The biaxial strain in the (100) plane at which CoPd (C2/m) reaches a desired density

This search asks which biaxial strain in the (100) plane gives CoPd (C2/m) a density of 10.62 g/cm³, to within 0.01 g/cm³. Each step is an MEAM calculation in LAMMPS. Only the settings -1, -0.5, 0, +0.5 and +1 % are available for calculation.

At -0.5 %, the calculation returns 10.67 g/cm³.

The current value is too high. It is known that stretching a crystal usually lowers its density, so the search shifts to +0.5 % and finds 10.56 g/cm³.

Drawing a straight line through the two latest points puts the target near -0.05 %. At 0 %, the nearest setting we can use, the value is 10.62 g/cm³.

That is within the tolerance, so the search stops here.